This section follows a search for the share of Hf replaced by W that brings the lattice parameter a of HfO2 (P4_2/nmc) to 3.5638 Å, with a tolerance of 0.0003 Å, based on r2SCAN+rVV10 runs in the unnamed code. Runs are available at 0, 6.25, 12.5 and 25 % and at no other settings, which means the setting in question can only be one of these.

The initial run is made at 0 % and gives 3.5679 Å. With the first run placed at an extreme setting and its result too high, the remaining choices all lay on one side of it. The search therefore continued with 12.5 %, and the result there was 3.5630 Å. With the target enclosed by the runs at 0 % and 12.5 %, the calculation is repeated at 6.25 %, in between, yielding 3.5638 Å. This satisfies the tolerance, and the search is complete.